# Search for a specified transverse speed of sound among crystals of space group R-3m that contain nitrogen

The task is to identify which of 13 crystals of space group R-3m that contain nitrogen has a transverse speed of sound of 2.97 km/s, within 0.08 km/s. The transverse speed of sound is calculated for one candidate at a time with SevenNet-0 in SevenNet. The table below lists the known mean atomic mass for each candidate.

```
candidate  mean atomic mass (u)
Sc3GaN4                      33
Zr2NO                        53
Zr3Nb2N5                     53
ZrTaCN                       75
CrMoN2                       44
YGaN2                        47
Zr2Hf3N5                     79
Mg2Ni3N                      40
Zr2SeN                       69
Y3InN4                       55
Hf5CN4                       96
Si3Ge3N8                     30
Sc4InN5                      36
```

Earlier results for crystals of space group R-3m that contain nitrogen show that those with a higher mean atomic mass mostly have a lower transverse speed of sound. This guides the choice of the next candidate.

The search begins with ZrTaCN. Its transverse speed of sound is calculated as 3.07 km/s.

Since the result exceeds the target, the next candidate should have a higher mean atomic mass. This is Zr2Hf3N5 (79 u), which gives 2.95 km/s.

The crystal sought has thus been found after two runs.